## A survey of crystals that contain zirconium for a chosen density

We search among 13 crystals that contain zirconium for one whose density equals 5.079 g/cm³ to within 0.100 g/cm³. Each candidate is calculated in turn, using MACE-MPA-0 in MACE 0.3.16.

Each candidate's mean atomic mass, known beforehand, appears in the table that follows.

```
candidate           mean atomic mass (u)
BaSrZr2O6 (Cmcm)                    50.3
ZrWO5 (Amm2)                        50.7
Zr3HfC2N2 (Pmm2)                    63.0
ZrSi2GeO8 (P-1)                     29.0
KLuZr2O6 (Pmm2)                     49.3
Zr2CrN3 (I4/mmm)                    46.1
ZrTiNi4Si4 (Cmmm)                   48.6
ZrSi4SnC4 (Imm2)                    37.0
CaZrHfPbO6 (F-43m)                  61.3
ZrCrCN (Cm)                         42.3
ZrNbC2 (Pmmn)                       52.0
Zr3Si (P4_2/n)                      75.4
ZrTiSi2O8 (P321)                    26.9
```

Earlier results for crystals that contain zirconium show that those with a higher mean atomic mass mostly have a higher density as well. This trend guides the choice of which candidate to try next. Our first calculation is for ZrTiSi2O8, and it returns a density of 2.244 g/cm³. That result is too low, so a crystal with a higher mean atomic mass comes next: ZrNbC2, whose mean atomic mass is 52.0 u. It gives 7.059 g/cm³. From the last two points, a straight line reaches the target at a mean atomic mass of about 41.7 u. We therefore calculate ZrCrCN, whose mean atomic mass of 42.3 u is closest, and obtain 6.811 g/cm³. Being above the target, the result points toward a lower mean atomic mass, so we calculate ZrSi2GeO8 (29.0 u) and find 5.029 g/cm³. The target is met by ZrSi2GeO8, at 5.029 g/cm³. This took four runs.